## Band gap across crystals of space group R3: looking for a match to the target

Which of 9 crystals of space group R3 has a band gap of 1.6 eV, within 0.2 eV? The band gap was calculated with LDA in Quantum ESPRESSO 7.5, one candidate at a time. Structures were relaxed with PBE first, and the properties were then calculated on those fixed structures with a different method. Below are the candidates with their mean atomic mass, a property known in advance.

| candidate | mean atomic mass (u) |
|---|---|
| Na3TaH6O7 | 22 |
| Na3NbH6O7 | 16 |
| Pd4Si3Ge | 73 |
| CrCuGe2O6 | 36 |
| Na3VH6O7 | 14 |
| CoNi3Si4 | 43 |
| ScAl2InO6 | 31 |
| MgCdSn2O6 | 47 |
| CuAuSn2 | 124 |

The choice is guided by earlier results for crystals of space group R3. In these, crystals with a higher mean atomic mass mostly have a smaller band gap. The search begins with Na3VH6O7, which gives 3.9 eV. Since the value is too high, the next candidate should have a higher mean atomic mass. That is MgCdSn2O6, at 47 u, and it yields 1.5 eV. The search is finished: this is the crystal that was sought, found after two runs.